Which of 13 crystals of three elements has an effective electron mass of 1.0 mₑ, within 0.1 mₑ? To answer this, we calculated the effective electron mass of the candidates one at a time, with vdW-DF-cx in VASP. The structures used here were relaxed beforehand with PBEsol.

Previous calculations provide the band gap for all candidates, which are summarised in the table that follows.

```
candidate,structure,band gap (eV)
GeSnO4,Pnc2,1.400
ScInN2,P4/mmm,0.583
Mg4AsI5,P-62m,1.195
CdPbSe2,P3m1,0.855
TiGeO4,Pnc2,2.456
Li7NbO6,R3,3.834
Sc4InN5,R-3m,0.420
ZrGeO4,P4/nbm,3.594
CdPbTe2,P3m1,0.692
Sc2GaN3,Immm,0.818
Zn5HgS6,P3m1,0.958
Li4NF,I4_1/a,2.282
SrLi4N2,I4_1/amd,1.004
```

For crystals of three elements, previous results indicate that the effective electron mass tends to be larger where the band gap is larger, and the choice of the next candidate followed this trend.

The first candidate was Sc2GaN3, whose effective electron mass came out as 0.4 mₑ. With the value below the target, we moved to Li4NF, whose band gap of 2.282 eV is larger, and found 0.5 mₑ. The result was too low. We therefore chose a candidate with a larger band gap, ZrGeO4 with 3.594 eV, and obtained 1.0 mₑ. With this result the sought crystal had been found, and no further candidates were examined.